Take TaB2 (P6/mmm). Which share of Ta replaced by V gives it a Debye temperature of 767.94 K, to within 30.00 K? We'll find out by running PBEsol in Quantum ESPRESSO. The choices are 0, 33.3, 66.7 and 100 %. Those are the only settings we can run.

First run: 100 %. Result: 1163.70 K.

Too high at the extreme setting. So we can drop that end and look only the other way. 66.7 % is next. The result is 889.67 K.

We're closer, but not there yet. Keep going, to 33.3 %. That gives 749.82 K.

That is within the tolerance. We stop here.